The task is to find the biaxial strain in the (001) plane that brings the density of SnSiO4 (Cmmm) to 5.61 g/cm³, within 0.01 g/cm³. Calculations with CHGNet 0.3.0 in the chgnet package answer it. At present the workflow accepts just the settings 0, +1, +2 and +3 %.

At 0 %, the first calculation yields 5.75 g/cm³. The current value is too high, and stretching a crystal usually lowers its density. The next run therefore uses +2 % and returns 5.60 g/cm³. The result matches 5.61 g/cm³ within the tolerance, and the search stops after two runs. An interpolation between the runs puts the exact value of 5.61 g/cm³ at about +1.87 %.